**A search among crystals that contain aluminium for a chosen effective hole mass**

The question was which of 9 crystals that contain aluminium had an effective hole mass of 0.40 mₑ, within 0.09 mₑ. The effective hole mass was calculated with LDA in GPAW, one candidate at a time. Relaxation of the crystal structures had been carried out earlier, with PBEsol. Values of the minimum direct gap, known for each candidate from earlier work, are given in the table below.

| candidate | structure | minimum direct gap (eV) |
|---|---|---|
| YAl4Ga3N8 | Pm | 2.69 |
| SrZrAl2O6 | I-42m | 2.80 |
| AlInO3 | R3c | 2.39 |
| GaAlP2 | P-4m2 | 1.51 |
| Ba2TaAlO6 | P4/mmm | 1.22 |
| Al3GaO6 | Cm | 3.32 |
| AlGaInN3 | P3m1 | 0.79 |
| Al2S3 | R3 | 1.79 |
| Ga3AlAs4 | P3m1 | 0.55 |

Previous results had indicated that, among crystals that contain aluminium, a larger minimum direct gap usually meant a larger effective hole mass, and candidates were chosen with this in view.

A first calculation, for Ba2TaAlO6, gave an effective hole mass of 1.36 mₑ. The value lay above the target. The next candidate therefore had a smaller minimum direct gap: Ga3AlAs4, with 0.55 eV, which gave 0.11 mₑ. A linear estimate from the last two results placed the target near a minimum direct gap of 0.71 eV. The closest remaining candidate was AlGaInN3, with 0.79 eV, which gave 0.59 mₑ. The search concluded after three runs without identifying the crystal. The interval from 0.55 eV to 0.79 eV was where its minimum direct gap should have fallen, as judged from the results and the rule that had directed the search. None of the untried candidates had a value in that range. The closest value recorded was 0.59 mₑ, belonging to AlGaInN3.